### Search over the biaxial strain in the (001) plane for a target band gap of AlGaO3 (Cm)

Calculations with PBE+D3(BJ) in VASP were used to establish the biaxial strain in the (001) plane at which AlGaO3 (Cm) attained a band gap of 3.20 eV, with a tolerance of 0.01 eV. Prior to these calculations, the structures were relaxed with PBEsol. The grid of settings comprised -0.75, 0, +0.75 and +1.5 % only.

Starting at +1.5 %, we obtained 3.05 eV. A value that was too low came from the first run, which used an extreme setting. The remaining settings all lay on one side, so +0.75 % was taken next, with a result of 3.13 eV. A linear estimate from the last two runs placed the target near +0.09 %, so the next run was made at 0 %, the closest available setting. It gave 3.20 eV. With this result inside the tolerance, the search ended.